There are 14 crystals that contain niobium to choose from, and the one wanted has a formation energy of −0.367 eV/atom, to within 0.090 eV/atom. Its formation energy is found by calculations with MACE-MPA-0 in MACE 0.3.16, done for one candidate after another. For every candidate, the mean atomic mass is already available, as shown below.

| candidate | structure | mean atomic mass (u) |
|---|---|---|
| TaNb2MoC3 | R3m | 71 |
| HfNbC2 | Fd-3m | 74 |
| TaNbO4 | Cmmm | 56 |
| CaNbNO2 | P4mm | 36 |
| Ta2NbAl9 | C2/m | 58 |
| ZrHfNb2W2 | Pmma | 137 |
| Ta3Nb3Si2 | R32 | 110 |
| ScNbO2 | R-3m | 42 |
| TaNbN2 | P-6m2 | 75 |
| NbNiMo2 | Heusler | 86 |
| NaNbO2 | R-3m | 37 |
| NbRuPb2O6 | I4/m | 70 |
| SrNbAsO6 | P312 | 39 |
| TiNbPb2O6 | P4/mmm | 65 |

The choice of candidates was guided by a trend seen in earlier results for crystals that contain niobium: those with a higher mean atomic mass mostly have a higher formation energy. TiNbPb2O6 is calculated first, with a result of −2.265 eV/atom. The result lies below the target, so Ta3Nb3Si2 is tried next, as its mean atomic mass is higher (110 u). It gives −0.368 eV/atom. This result is close enough to the target of −0.367 eV/atom, so the search ends with this crystal after two runs.